This search looked among 12 crystals of 5 elements for one with a shear modulus of 12.1 GPa, within 3.0 GPa. Candidates were calculated one after another using MACE-MPA-0+D3(BJ) in MACE.

Values of the mean nearest-neighbour distance were available from earlier calculations for all candidates. They are collected in the table below.

| candidate | structure | mean nearest-neighbour distance (Å) |
|---|---|---|
| MgZn3Si2Sn2O12 | R3 | 1.887 |
| ZnBe3TeSe2S | Cm | 2.234 |
| LuAl2CNO | R-3m | 1.979 |
| ZrSiGePbO8 | I-4 | 1.805 |
| Al4Ga2Sb3AsP2 | P1 | 2.431 |
| Ga2In2Te2SeS | Cm | 2.555 |
| Zr3Hf3SN6O2 | Cm | 2.165 |
| YBiSbBrO4 | I4/mmm | 2.331 |
| SrLi2TaNbO7 | P4/mmm | 2.048 |
| ScNbSiGeO8 | I-4m2 | 1.761 |
| Zn2CdHgSe3S | Pm | 2.471 |
| BaCSIN | P2_1/m | 2.086 |

In earlier results for crystals of 5 elements, those with a larger mean nearest-neighbour distance mostly had a lower shear modulus, and this trend guided the search. First, ZrSiGePbO8 was calculated, giving 68.6 GPa. Being too high, this pointed to a crystal with a larger mean nearest-neighbour distance. The choice was ZnBe3TeSe2S, with 2.234 Å, and it gave 38.7 GPa. To bring the value down, a larger mean nearest-neighbour distance was needed. Zn2CdHgSe3S, with a mean nearest-neighbour distance of 2.471 Å, came next and gave 17.1 GPa. From the last two results, a straight line pointed to a mean nearest-neighbour distance of about 2.526 Å. The remaining crystal closest to this was Ga2In2Te2SeS, with 2.555 Å. Its result was 14.4 GPa. The value was within the tolerance, so this crystal was taken as the result of the search.